The task: find one of 10 crystals of space group Fdd2 whose band gap is 2.4 eV, within 0.2 eV. We calculate candidates one by one with HSE06@PBE in GPAW 26.7.0. Before these calculations we relax all structures with PBE. The table gives the known mean atomic mass of each candidate.

```
candidate  mean atomic mass (u)
Au2O3                      88.4
RbPH2O4                    22.8
PtF4                       54.2
GeSe2                      76.9
Ba6SiGeI4                 119.4
In2TeS                     97.3
Al2O3                      20.4
Ag2O3                      52.7
Bi2O3                      93.2
GeS2                       45.6
```

We draw on earlier results for crystals of space group Fdd2. In these, a higher mean atomic mass mostly means a smaller band gap. That steers the choice.

We start with RbPH2O4. The result is 6.9 eV. The result lies above the target. The next candidate needs a higher mean atomic mass. We take In2TeS (97.3 u) and get 1.5 eV. A straight line through the two latest results points to a mean atomic mass near 84.9 u. The remaining candidate closest to this is Au2O3 (88.4 u). The calculation yields 2.4 eV. This is within the tolerance of the target, and the search stops after three runs.